The question is which of these 10 crystals that contain zinc has a band gap of 1.799 eV, within 0.100 eV. The band gap is calculated with r2SCAN+D3(BJ) in the unnamed code, one candidate at a time.

Earlier calculations give the mean nearest-neighbour distance for every candidate, listed below.

| candidate | mean nearest-neighbour distance (Å) |
|---|---|
| Sc2ZnO4 (spinel) | 2.0385 |
| Zn3Hg3TeSe3S2 (P31m) | 2.4652 |
| Zn3CdO4 (Amm2) | 1.9737 |
| ZrZnO3 (C2/m) | 1.9836 |
| Zn4Cd4SeS7 (P3m1) | 2.4069 |
| ZnSnO2 (P2_1/m) | 2.0266 |
| ZnCd3Te3Se (R3m) | 2.6186 |
| LiZnAuSn (F-43m) | 2.8075 |
| Sr2ZnMoO6 (I4/m) | 2.0603 |
| Zn2SiSnO6 (R3) | 1.8652 |

Earlier results for crystals that contain zinc show that those with a larger mean nearest-neighbour distance mostly have a smaller band gap. That guides the choice of the next candidate.

First up is LiZnAuSn. Its band gap comes out at 0.000 eV.

The result is below the target, so I moved to a crystal with a smaller mean nearest-neighbour distance, namely Zn4Cd4SeS7 at 2.4069 Å. It gives 1.754 eV.

The value is acceptably close to 1.799 eV, which makes this crystal the answer.